Candidate by candidate, r2SCAN calculations in GPAW 26.7.0 test 11 films that contain lead for an electron affinity within 0.070 eV of 3.179 eV.

Each candidate's band gap comes from earlier calculations and appears in the table below.

<table>
<tr><th>candidate</th><th>crystal structure</th><th>film</th><th>band gap (eV)</th></tr>
<tr><td>SnPb4S5(010)</td><td>Immm</td><td>5.8 Å</td><td>1.762</td></tr>
<tr><td>Pb4Te3S(100)</td><td>C2/m</td><td>7.3 Å</td><td>0.338</td></tr>
<tr><td>Pb4Te2SeS(010)</td><td>C2/m</td><td>4.4 Å</td><td>1.676</td></tr>
<tr><td>PbSe(001)</td><td>rock salt</td><td>9.4 Å</td><td>1.039</td></tr>
<tr><td>GePb3C2(11-20)</td><td>P3m1</td><td>5.9 Å</td><td>0.476</td></tr>
<tr><td>PbCl2(010)</td><td>Pnma</td><td>6.7 Å</td><td>3.204</td></tr>
<tr><td>PbF2(010)</td><td>Pnma</td><td>3.9 Å</td><td>5.244</td></tr>
<tr><td>SnPbTeSe(11-20)</td><td>R3m</td><td>4.4 Å</td><td>1.351</td></tr>
<tr><td>PbTe(001)</td><td>rock salt</td><td>12.9 Å</td><td>1.369</td></tr>
<tr><td>PbHBrO(100)</td><td>Pnma</td><td>10.9 Å</td><td>3.244</td></tr>
<tr><td>ZnPbSeS(10-10)</td><td>P6_3mc</td><td>3.4 Å</td><td>1.749</td></tr>
</table>

In earlier results for films that contain lead, candidates whose band gap is larger mostly have an electron affinity that is smaller. This guides which one the search tries.

1. First up is PbF2(010), yielding 1.867 eV.
2. Too low. We turn to PbCl2(010), whose band gap is smaller at 3.204 eV, and obtain 4.364 eV.
3. Since the value lies above the target, we choose PbHBrO(100) for its larger band gap, 3.244 eV. Its result is 3.563 eV.

The search rule and the data collected over three runs agree on where to look: a band gap between 3.244 eV and 5.244 eV. The list of untried candidates, however, holds nothing in that interval, and the search ends there. Of all the crystals tested, PbHBrO(100) comes closest, with 3.563 eV.